This search looks for the biaxial strain in the (001) plane that brings the volume per atom of Co3NiSi8 (Cmmm) to 12.833 Å³. A deviation of up to 0.030 Å³ is accepted. All runs use MACE-MPA-0 in MACE 0.3.16. Only the settings -4.5, -3, -1.5 and 0 % were available for the runs.

A first calculation at 0 % returns 13.043 Å³. The value obtained so far is too high. Since stretching a crystal usually gives it more volume, the search moves to −3 %. This run gives 12.589 Å³.

A linear estimate from the last two points puts the target near −1.4 %. We run at −1.5 %, the closest setting available. The result is 12.815 Å³. The tolerance is met, and the search stops after three runs.